Task: among 13 gallium vacancies, find one with a defect formation energy of 9.0 eV (tolerance 0.2 eV). Method: PBE, in VASP, one candidate per run.

Earlier calculations give the following values of outward shift of the neighbours for the candidates.

| candidate | crystal structure | defect | mean outward shift of neighbours (Å) |
|---|---|---|---|
| GaAgO2 | P6_3/mmc | Ga vacancy, cell of 31 atoms | 0.14 |
| Ga3As2P | P3m1 | Ga vacancy (site 6 of 6), cell of 35 atoms | -0.26 |
| Al2GaInN4 | P-42m | Ga vacancy, cell of 31 atoms | 0.28 |
| GaIn3N4 | P3m1 | Ga vacancy, cell of 31 atoms | 0.33 |
| Ga3InP4 | R3m | Ga vacancy (site 3 of 3), cell of 31 atoms | -0.06 |
| GaAlN2 | P-4m2 | Ga vacancy, cell of 31 atoms | 0.18 |
| GaP | R-3m | Ga vacancy, cell of 27 atoms | 0.00 |
| Ga3Sb2As | P3m1 | Ga vacancy (next to 4 Sb), cell of 23 atoms | -0.33 |
| Ga4AsP3 | P-43m | Ga vacancy, cell of 31 atoms | -0.12 |
| Ga2PN | P3m1 | Ga vacancy (next to 1 N), cell of 35 atoms | 0.13 |
| GaAs | zinc blende | Ga vacancy, cell of 31 atoms | -0.21 |
| ScGa3O6 | R3 | Ga vacancy (site 3 of 3), cell of 39 atoms | 0.20 |
| Al5Ga2 | R-3m | Ga vacancy, cell of 27 atoms | -0.04 |

The choice is guided by earlier results for gallium vacancies, in which those with a larger outward shift of the neighbours mostly also have a higher defect formation energy. The first candidate is the Ga vacancy in Ga3As2P. Its defect formation energy: 3.1 eV. Below the target, so the choice moves to a larger outward shift of the neighbours. The Ga vacancy in ScGa3O6 (0.20 Å) gives 9.0 eV. This crystal is the one sought, and the search ends.